The goal here is to find the share of Co replaced by Ni at which FeCoSn2 (P6/mmm) has a density of 8.31 g/cm³, within 0.01 g/cm³. We answer this with MACE-MPA-0, using MACE. You may choose only among 0, 33.3, 66.7 and 100 %, since no other settings can be run.

At 100 %, the first run gives a value of 8.27 g/cm³. The first run used a setting at one end of the range, and its value came out too low. Only settings on one side remain, so the next run uses 66.7 %. It gives 8.31 g/cm³. This is within the tolerance, so the search ends after two runs.